Which strain along a shortest lattice vector under uniaxial stress gives MnI2 (single layer) the band gap we want?

The task is to find the strain along a shortest lattice vector under uniaxial stress at which MnI2 (single layer) has a band gap of 1.24 eV, within 0.01 eV, using PBEsol calculations in VASP 6.6.1. Here the choice is restricted: a run can be set up at -2, -1, 0, +1 and +2 %, but nowhere else.

Starting at +1 %, the calculation gives 1.20 eV. Since the result falls short and one run cannot tell the direction, another run at 0 % is made. The result is 1.14 eV. By a linear estimate from the last two runs, the target lies near +1.7 %. The run at +2 %, the nearest setting available, gives 1.26 eV. Here the search comes up empty. Results for the neighbouring settings +1 % and +2 % enclose the target of 1.24 eV, but both miss the tolerance. Closest is +2 %, at 1.26 eV, and a straight line between the two results meets the target near +1.7 %.